# Finding the biaxial strain in the (001) plane that gives BaTe (rock salt) a target Debye temperature

I searched for the biaxial strain in the (001) plane that gives BaTe (rock salt) a Debye temperature of 181.48 K, accepting a deviation of 0.50 K. All runs used PBEsol with Quantum ESPRESSO. It should be said that the calculations are restricted to -2, -1, 0, +1 and +2 %.

At 0 %, the calculation gives 176.91 K. Because the result is too low and the trend is not yet known, I ran a second calculation at -1 %. The result was 179.16 K.

A straight line through the last two runs reaches the target at about -2.0 %. The nearest available setting is -2 %, which gave 181.40 K. With the result inside the tolerance, the search stops at this point.